# Which share of Ge replaced by Si gives LiAlGe (half-Heusler) the wanted density

The question for LiAlGe (half-Heusler) is which share of Ge replaced by Si gives a density of 2.702 g/cm³ within 0.070 g/cm³. Runs with PET-OMAD-S in UPET settle it. The setting can take the values 0, 25, 50, 75 and 100 %, and runs at intermediate settings are not possible.

We start at 25 % and obtain 3.024 g/cm³. The first value is too high, and one point gives no direction. The run at 0 % returns 3.350 g/cm³. The straight line through the last two results meets the target at roughly 50 %. Running at the nearest setting, 50 %, gives 2.691 g/cm³. That meets the target of 2.702 g/cm³ within the tolerance. The search ends after three runs.